Goal of this workflow: a transverse strain of -0.23 % (within 0.03 %) for ZrCdSeC (P3m1), reached by adjusting the strain along [0001] under uniaxial stress. Each run is a PBE calculation in the unnamed plane-wave code. Calculations are possible at -2, -1, +1 and +2 %, and at no other settings.

Running at +1 % first, we obtain -0.14 %. We know that a crystal that is stretched in one direction usually shrinks across it. With the current value too high, the workflow steps to +2 % and obtains -0.24 %. This meets the target within the tolerance. The search took two runs in total.